The mean nearest-neighbour distance of Cd4TeSe2S (P3m1) as a function of biaxial strain in the (0001) plane

I now ask what biaxial strain in the (0001) plane brings the mean nearest-neighbour distance of Cd4TeSe2S (P3m1) to 2.6155 Å, allowing a tolerance of 0.0020 Å. To find out, I carried out a series of PBEsol calculations in GPAW. The available data are limited to the settings -3, -1.5, 0, +1.5 and +3 %.

A first calculation at 0 % yields 2.6108 Å.

The value so far is too low. Since stretching a crystal usually moves its atoms apart, I move to +1.5 %, which gives 2.6224 Å.

I have to conclude that none of the available settings is within the tolerance. The results for the neighbours 0 % and +1.5 % bracket the target of 2.6155 Å. Of these, 0 % comes closest, giving 2.6108 Å. A straight line through the two results would meet the target at roughly +0.6 %.